Which biaxial strain in the (001) plane brings the volume per atom of Ba2TiSnO6 (P4/mmm) to 14.209 Å³, within 0.030 Å³? MACE-MPA-0 calculations in MACE give the answer. The only available settings are -1, 0, +1 and +2 %.

Starting at 0 % gives 13.836 Å³. The value so far is too low. Since stretching a crystal usually gives it more volume, the next run uses +1 %, which gives 14.022 Å³.

Drawing a straight line through the last two results puts the target near +2.0 %. The closest available setting is +2 %, which gives 14.213 Å³. This meets the target of 14.209 Å³ within tolerance, and no further runs are needed.